For CaBr2 (Pnnm), the share of Br replaced by I that gives a density of 3.473 g/cm³, within 0.030 g/cm³, is sought here with PBEsol in VASP 6.6.1. The accessible settings are limited to 0, 12.5, 62.5, 75 and 100 %, and no intermediate values can be run.

At 62.5 %, the first run gives 3.854 g/cm³.
The result lies above the target, but one run cannot tell which way to move. At 12.5 %, the second run gives 3.560 g/cm³.
A run further on, at 0 %, follows because the last step went the right way but stopped short. It gives 3.463 g/cm³.
The search is complete, since this value is within the tolerance.